## Mean nearest-neighbour distance across crystals of space group Cm that contain germanium: finding a suitable candidate

The task is to find which of 10 crystals of space group Cm that contain germanium has a mean nearest-neighbour distance of 2.60 Å, within 0.02 Å. The mean nearest-neighbour distance is computed with PET-OMAD-S in UPET 0.3.1, one candidate at a time.

The mean atomic mass is already known for every candidate and is listed below.

```
candidate   mean atomic mass (u)
NaSiGeN3                    27.6
Ge5Pb3                     123.1
GeSnPb5C5                  107.3
Ge2Sn2C                     78.9
ZrSi2Ge2C                   50.8
VW2Si3Ge3                   80.1
Ge11Sn3                     82.5
Si8Ge6SnC                   49.4
Si2Ge2SnC                   55.4
GeSnSb4Te8                 121.4
```

For crystals of space group Cm that contain germanium, previous results indicate that the mean nearest-neighbour distance mostly rises with the mean atomic mass: a higher mean atomic mass tends to mean a larger mean nearest-neighbour distance. The choice of candidate follows this trend.

The first candidate is NaSiGeN3, and its mean nearest-neighbour distance comes out at 1.85 Å.

Since the value is too low, the next choice is GeSnPb5C5, whose mean atomic mass of 107.3 u is higher. It yields 2.28 Å.

The result falls short, so we pick Ge5Pb3, with a higher mean atomic mass of 123.1 u. Its result is 2.62 Å.

This crystal falls within the tolerance of the target, so the search ends with it.